This search targets a band gap of 4.379 eV (within 0.020 eV) for Al5InN6 (P-3m1), varying the shear strain between [1-100] and [0001]. All runs use r2SCANh in VASP. All structures had been relaxed with LDA before these calculations. Runs can be performed at 0, +1.8, +3.6 and +5.4 %, but not at any intermediate setting.

We start at 0 %, which gives 4.628 eV.

Starting from an extreme setting, the first result came out too high. This leaves the settings on one side only, and the next run, with +3.6 %, yields 4.375 eV.

This lies within the tolerance, which completes the search.

An interpolation between runs places exactly 4.379 eV near +3.54 %.